The question is which of 13 crystals that contain zirconium has a formation energy of -1.398 eV/atom, to within 0.100 eV/atom. Candidates are calculated one after the other with PBEsol in CP2K.

Previous calculations have determined the mean nearest-neighbour distance of all candidates. The table gives these results.

```
candidate	structure	mean nearest-neighbour distance (Å)
ZrCd2	cubic Laves	2.97
ZrNb3O8	Cm	1.96
Zr2MoCN2	P3m1	2.22
Zr3TiSe8	I-42m	2.58
SrZrO3	R3m	2.18
ZrV2Si6	C222	2.52
ZrPtSi4	Amm2	2.62
ZrHf2CN2	I4/mmm	2.26
ZrTi3Nb2N6	P3m1	2.15
ZrHfMo2Si2	Pmc2_1	2.58
Zr2HfTiO8	C2/m	2.02
ZrTiMo2Si4	Pmm2	2.58
ZrWN	P4/nmm	2.19
```

Earlier results for crystals that contain zirconium show that a larger mean nearest-neighbour distance mostly goes with a higher formation energy. This trend guides the choice of candidates.

The calculation begins with Zr2HfTiO8 and yields -3.398 eV/atom.

This result is too low. A crystal with a larger mean nearest-neighbour distance is taken next. This is ZrV2Si6, with a mean nearest-neighbour distance of 2.52 Å, and it gives -0.545 eV/atom.

Fitting a straight line through the last two results points to a mean nearest-neighbour distance of about 2.37 Å. ZrHf2CN2 is the closest candidate left, at 2.26 Å, and gives -1.755 eV/atom.

The search ends without a match. The results so far and the rule that guided the search put the mean nearest-neighbour distance of the wanted crystal between 2.26 Å and 2.52 Å. None of the untried candidates falls in that range. The closest result was that of ZrHf2CN2, at -1.755 eV/atom.